**Screening crystals that contain gallium for a specified effective electron mass**

The target is an effective electron mass of 0.52 mₑ, within 0.02 mₑ, among 15 crystals that contain gallium. Calculations with r2SCAN in GPAW were done for one candidate at a time. The crystal structures had already been relaxed with PBE before these calculations were done.

The minimum direct gap of each candidate is already known from earlier calculations and is listed in the table below.

| candidate | structure | minimum direct gap (eV) |
|---|---|---|
| GaAlP2 | P-4m2 | 2.041 |
| YGaO3 | R-3c | 4.349 |
| AlGa7As8 | Cm | 0.762 |
| AlGa2As2P | I-4m2 | 1.616 |
| Ga5InP6 | Cm | 1.452 |
| Lu2GaInO6 | P-6m2 | 2.619 |
| AlGaIn2N4 | Pm | 0.966 |
| ZnGa4HgS8 | C2 | 2.065 |
| AlGaSbAs | P3m1 | 0.605 |
| Ga3In3AsP5 | P3m1 | 0.481 |
| GaInBi2O6 | P-6m2 | 2.244 |
| Al2Ga2Sb3As | Cm | 0.630 |
| AlGa5N6 | Cm | 2.615 |
| GaCuAsCl | I2_12_12_1 | 0.636 |
| Al3Ga2InN6 | Cm | 2.426 |

For crystals that contain gallium, earlier results suggest that a larger minimum direct gap usually goes with a larger effective electron mass. This trend helped to decide which candidate to try next.

1. I began with Ga3In3AsP5, which gives 0.09 mₑ.
2. The value is below the target, so the next candidate has a larger minimum direct gap. This is YGaO3 (4.349 eV), which gives 0.51 mₑ.

This is close enough to 0.52 mₑ to meet the tolerance, so this crystal is the one that was wanted.